At what biaxial strain in the (001) plane does the minimum direct gap of Zn4SiGeSn2N8 (P1) reach 1.62 eV within 0.01 eV? Runs with r2SCAN in VASP settle this. Before these calculations, the geometries were relaxed with PBE. Calculations are available only at -3, -2, -1 and 0 %, so the answer must be chosen from these settings.

Starting at 0 % gives 1.50 eV. The opening run, at the outermost setting, returned a value that is too low. The remaining candidates all lie on one side of it, so -2 % follows, with a result of 1.64 eV. With the target bracketed by the runs at -2 % and 0 %, the next run at -1 % yields 1.59 eV. Between the neighbouring settings -2 % and -1 % the result crosses 1.62 eV, but no available setting lands within the tolerance. The closest is -2 %, at 1.64 eV. A linear estimate puts the crossing at about -1.6 %.